From 9 films that contain sulfur, find one with an electron affinity of 3.650 eV, to within 0.100 eV. Candidates are calculated singly with HSE06@PBE in GPAW. The crystal structures were relaxed beforehand with another method, PBEsol.

For each candidate, earlier calculations provide the band gap:

<table>
<tr><th>candidate</th><th>crystal structure</th><th>film</th><th>band gap (eV)</th></tr>
<tr><td>Cd2TeS(110)</td><td>–</td><td>9 Å, S at the surface</td><td>1.692</td></tr>
<tr><td>Pb2TeS(11-20)</td><td>P3m1</td><td>4.3 Å</td><td>1.630</td></tr>
<tr><td>MgPbSeS(11-20)</td><td>R3m</td><td>4.0 Å</td><td>3.318</td></tr>
<tr><td>CsLuS2(11-20)</td><td>P6_3/mmc</td><td>3.9 Å</td><td>4.032</td></tr>
<tr><td>Te8S(100)</td><td>C2</td><td>7.4 Å</td><td>1.248</td></tr>
<tr><td>LiNbS3(11-20)</td><td>R-3</td><td>6.1 Å</td><td>2.046</td></tr>
<tr><td>Ge4Te2SeS(010)</td><td>Cm</td><td>10.0 Å</td><td>0.995</td></tr>
<tr><td>ZnCdSeS(11-20)</td><td>R3m</td><td>6.0 Å</td><td>2.778</td></tr>
<tr><td>Li2S(110)</td><td>antifluorite</td><td>4.0 Å</td><td>4.314</td></tr>
</table>

To choose the next candidate, use the trend seen earlier for films that contain sulfur: those with a larger band gap mostly have a smaller electron affinity. First comes Li2S(110). Its electron affinity is 1.621 eV. Below the target: a smaller band gap is needed, and LiNbS3(11-20), at 2.046 eV, gives 4.910 eV. From the last two results, a linear estimate points to a band gap of about 2.915 eV. Of the remaining crystals, ZnCdSeS(11-20), at 2.778 eV, is nearest. It gives 3.641 eV. The calculation for ZnCdSeS(11-20) gives 3.641 eV, which meets the target. In total, three runs were made.